So, for Ba3Ti2SnO9 (P4/mmm): which pressure brings its minimum direct gap to 2.01 eV, to within 0.01 eV? We'll work it out with PBE, using VASP 6.6.1. The runs are limited to 0, 4, 8 and 16 GPa, with nothing in between.

The first run, at 0 GPa, gives 1.95 eV. Too low on the first try, and that was at the end of the range, so there is nothing further in that direction. We go to 8 GPa, which comes out at 2.02 eV. That lands inside the tolerance around the target of 2.01 eV, so we stop. For the record, interpolation between the runs puts exactly 2.01 eV at about 6.86 GPa.